Selecting from crystals that contain hafnium a crystal with a chosen formation energy

The task is to find which of 14 crystals that contain hafnium has a formation energy of -0.5644 eV/atom, within 0.0600 eV/atom. The formation energy is calculated with PET-MAD-S 1.6 in UPET, one candidate at a time.

We begin from the volume per atom of the candidates, available from earlier calculations and listed below.

```
candidate,structure,volume per atom (Å³)
ZrHfN2,C2/m,11.8
HfTiSi4,Amm2,15.1
ZrHf2W3N6,P3,11.6
ZrHf3Si4,Pm,17.1
ZrHf3N4,I4/mmm,11.8
CaHfSb2S2,P4mm,23.0
Hf2VCN2,Immm,11.0
ZrHf3Si2N2,Pm,14.9
Zr2Hf2C3N,R-3m,12.6
Hf2Si3PbN8,C2,12.0
HfTa3C2,C2/m,14.3
HfNb2WN4,P-6m2,10.7
Hf3Ti2N5,C2/m,10.9
ZrHfW2Mo2,Imm2,18.2
```

In earlier results for crystals that contain hafnium, the crystals whose volume per atom is larger mostly have a formation energy that is higher. This trend guides the choice. For HfTa3C2, the first candidate, the calculation gives a formation energy of -0.7261 eV/atom. This is too low, so the next candidate should have a larger volume per atom: HfTiSi4, with a volume per atom of 15.1 Å³. It gives -0.5450 eV/atom. The result meets the target of -0.5644 eV/atom within the tolerance, and this crystal is the one sought.